To find the biaxial strain in the (0001) plane at which Ba3SrNb2O9 (P6_3/mmc) has a band gap of 3.72 eV, within 0.01 eV, a series of r2SCAN calculations was run in VASP 6.6.1. Only the settings 0, +1, +2 and +3 % were available for the runs.

A first calculation at 0 % returns 3.93 eV.
The opening run sat at one end of the available settings, and the value it produced was too high. The remaining candidates all lie on one side, so +2 % comes next. Its result is 3.80 eV.
A straight line through the last two runs reaches the target at about +3.2 %. The nearest available setting is +3 %, which gives 3.72 eV.
That value is close enough to the target of 3.72 eV, and no further runs are needed.